Screening cadmium-doped crystals for a target change in volume per atom

Which of 13 cadmium-doped crystals has a change in volume per atom of -0.97 %, within 0.10 %? We calculated the change in volume per atom with PET-OMat-S+D3(BJ) in UPET, one candidate at a time.

As a starting point, the table below lists the distance to the site's neighbours of each candidate as obtained in earlier calculations.

\begin{tabular}{lrrr}
\hline
candidate & crystal structure & defect & mean distance to neighbours (Å) \\
\hline
AlInP2 & R3m & Cd-doped, cell of 52 atoms & 2.51 \\
NaFeO2 & C2/m & Cd-doped, cell of 32 atoms & 2.26 \\
Zn2Hg2SeS3 & P3m1 & Cd-doped, cell of 48 atoms & 2.58 \\
ScAlSe3 & P3m1 & Cd-doped, cell of 35 atoms & 2.63 \\
GaAgO2 & Pna2\_1 & Cd-doped, cell of 32 atoms & 2.18 \\
SbBr3 & R-3 & Cd-doped, cell of 32 atoms & 2.79 \\
Zn2Sn2SbAs3 & C2 & Cd-doped, cell of 32 atoms & 2.65 \\
In2TeSe & P6\_3mc & Cd-doped, cell of 32 atoms & 2.72 \\
InAgSe2 & I-42d & Cd-doped, cell of 32 atoms & 2.64 \\
AlGaInN3 & Imm2 & Cd-doped, cell of 30 atoms & 2.22 \\
RbLi2H3 & P-3m1 & Cd-doped, cell of 24 atoms & 2.12 \\
ScN & zinc blende & Cd-doped, cell of 32 atoms & 2.28 \\
Al3GaO6 & R3 & Cd-doped, cell of 40 atoms & 2.25 \\
\hline
\end{tabular}

Earlier results establish a tendency within cadmium-doped crystals: those with a larger distance to the site's neighbours mostly have a smaller change in volume per atom. The candidates were chosen with this in mind. The search started with Cd-doped In2TeSe, whose change in volume per atom comes out as -0.30 %. As the result exceeds the target, we turned to a crystal with a larger distance to the site's neighbours, namely Cd-doped SbBr3 (2.79 Å), which yields -0.99 %. As this value matches the target within the tolerance, the search ends with this crystal, after two runs in total.